Which of 12 crystals that contain sulfur has a minimum direct gap of 0.777 eV, within 0.090 eV? The minimum direct gap is calculated with PBEsol in Elk, one candidate at a time. The crystal structures were relaxed beforehand with PBE.

Known values of the mean atomic mass are given for all candidates in the following table.

| candidate | mean atomic mass (u) |
|---|---|
| KYS2 (R-3m) | 48 |
| Na3SI (R3m) | 46 |
| CaS (rock salt) | 36 |
| MgS (rock salt) | 28 |
| BeBi3PS4 (P-43m) | 88 |
| Ga2CS (P3m1) | 46 |
| Pb3Se2S (Immm) | 135 |
| Ag3SI (R32) | 97 |
| MgCdS2 (R3m) | 50 |
| MgGeSeS (R3m) | 52 |
| Sc2BeP2S (P-6m2) | 32 |
| Rb2S (antifluorite) | 68 |

For crystals that contain sulfur, a smaller minimum direct gap has mostly been found together with a higher mean atomic mass in earlier results, and candidates are chosen on this basis. The first candidate is Ga2CS, and its minimum direct gap comes out as 0.951 eV. Since the result is too high, a higher mean atomic mass is required. The candidate MgGeSeS (52 u) gives 1.080 eV. With MgGeSeS, the distance to the target increases, so the mean atomic mass cannot be the only relevant quantity. The search is carried on. As the value lies above the target, Rb2S is selected, having a higher mean atomic mass of 68 u. It gives 2.265 eV. The result for Rb2S moved away from the target, contrary to the rule of thumb, so the mean atomic mass is evidently not the only factor. The search is continued. As the value lies above the target, Ag3SI is selected, having a higher mean atomic mass of 97 u. It gives 0.756 eV. The crystal looked for is thus identified, its result matching the target of 0.777 eV.